The band gap of Li2O (antifluorite) is to be brought to 4.06 eV, within 0.03 eV, by varying the thickness of a film with (311) faces. Each run is a HISS calculation in the unnamed plane-wave code. Before these calculations, each structure was relaxed with HSE06. Only the settings 5.5, 9.7, 13.8 and 18 Å are available for runs.

Starting at 13.8 Å, the result is 4.58 eV.

The value is above the target, but one run cannot show the direction. At 9.7 Å the result is 4.51 eV.

The change was in the right direction but too small, so the next run is further on, at 5.5 Å. It gives 4.05 eV.

This meets the target: 5.5 Å gives 4.05 eV, after three runs.

Summary of all runs, in chronological order:

\begin{tabular}{lr}
\hline
thickness (Å) & band gap (eV) \\
\hline
13.8 & 4.58 \\
9.7 & 4.51 \\
5.5 & 4.05 \\
\hline
\end{tabular}